The question addressed here is which strain along [0001] under uniaxial stress brings the density of ScNi6AsP3 (P-6m2) to 6.76 g/cm³, to within 0.01 g/cm³, and it is answered by a series of PBE calculations with Quantum ESPRESSO 7.5. The setup permits computations at -2.4, -1.2, 0, +1.2 and +2.4 %, and no further settings are included in the series.

The first run, at +2.4 %, gives 6.72 g/cm³.

As the current result is too low and stretching a crystal usually lowers its density, the search continues on the side this indicates, with +1.2 %. That run gives 6.75 g/cm³.

This lies within the tolerance around the target of 6.76 g/cm³, so the search ends here after two runs.